Target: a Young's modulus of 270 GPa, within 9 GPa. Candidates: 10 crystals that contain aluminium. Each is calculated in turn with PET-OMAD-S, using UPET.

Each candidate's mean nearest-neighbour distance, as found in earlier calculations, is given in the table.

```
candidate,structure,mean nearest-neighbour distance (Å)
Al2In4Sb3As3,Pmm2,2.63
AlCu6Pb,Pmm2,2.54
AlGa6As5N2,Cm,2.19
Al8Ru3Os,Immm,2.58
Zr2Al3Tl3,P-4m2,3.01
AlN,zinc blende,1.90
AlGa3Bi4,R3m,2.74
Sc4AlN5,R-3m,2.18
Li4AlGa3C4,P-43m,2.12
AlRu3Si2,P-3m1,2.51
```

Earlier results for crystals that contain aluminium show that those with a larger mean nearest-neighbour distance mostly have a lower Young's modulus. This guides the choice.

AlRu3Si2 is calculated first and gives 287 GPa. Too high, so next a crystal with a larger mean nearest-neighbour distance: Al8Ru3Os, at 2.58 Å. It gives 274 GPa. The search is over: this is the crystal sought. Total: two runs.